This search asks which strain along [100] under uniaxial stress gives GeSnO4 (Cmmm) a mean nearest-neighbour distance of 1.918 Å, within 0.001 Å. The calculations are done with PET-MAD-S 1.6+D3(BJ) in UPET. Runs can be done at -0.8, 0, +0.8 and +1.6 %, but not at any setting in between or beyond.

A first calculation at −0.8 % yields 1.911 Å. The value we have is too low, and we know that stretching a crystal usually moves its atoms apart. That points us to +0.8 %. This run gives 1.924 Å. A linear estimate from the last two runs points to about +0.06 %. We use 0 %, the nearest setting we can run, and obtain 1.917 Å. That is close enough to the target of 1.918 Å, so the search ends after three runs.

Here is the full list of runs, kept in the order in which we made them.

```
strain (%),mean nearest-neighbour distance (Å)
-0.8,1.911
0.8,1.924
0,1.917
```